# Finding the thickness of a film with (100) faces that gives CrP2 (C2/m) the wanted work function

The goal is a work function of 4.681 eV, within 0.006 eV, for CrP2 (C2/m). The setting to adjust is the thickness of a film with (100) faces, and each run uses r2SCAN in VASP 6.6.1. The settings that can be run are 3.5, 7.1, 10.6 and 14.1 Å, and nothing in between.

We start at 14.1 Å and obtain 4.659 eV. Since the starting setting was an extreme one and its result came out too low, the search can only move in one direction. Trying 10.6 Å gives 4.684 eV. That is close enough to 4.681 eV: 10.6 Å gives 4.684 eV, and two runs were needed.